**Finding a wanted mean nearest-neighbour distance among crystals of space group F-43m that contain molybdenum**

This search asks which of 8 crystals of space group F-43m that contain molybdenum reaches a mean nearest-neighbour distance of 2.7962 Å, within 0.0300 Å. The mean nearest-neighbour distance is computed for a single candidate at each step, with PET-OMat-S in UPET. Below, each candidate is listed with its mean atomic mass, which we already know.

| candidate | mean atomic mass (u) |
|---|---|
| Na4WMoO8 | 35.70 |
| CsLiMoS4 | 52.01 |
| LuNbMo4 | 108.61 |
| GaMo4Te8 | 113.41 |
| TiTaIrMo | 129.25 |
| CoCuAgMo | 81.57 |
| LaTlCdMoO6 | 64.76 |
| FeMo4S8 | 53.55 |

We let earlier results for crystals of space group F-43m that contain molybdenum guide the choice. In those, the ones with a higher mean atomic mass mostly have a larger mean nearest-neighbour distance.

1. For LuNbMo4, the first candidate, we obtain 2.8327 Å.
2. Since the result is above the target, we pick a crystal with a lower mean atomic mass, namely LaTlCdMoO6 (64.76 u). It gives 2.1548 Å.
3. Since the result is below the target, we pick a crystal with a higher mean atomic mass, namely CoCuAgMo (81.57 u). It gives 2.6160 Å.

This search ends without a hit. The guiding rule, together with the three runs made, suggests a mean atomic mass somewhere from 81.57 u to 108.61 u, yet every candidate left to try sits outside that range. The nearest value came from LuNbMo4, at 2.8327 Å.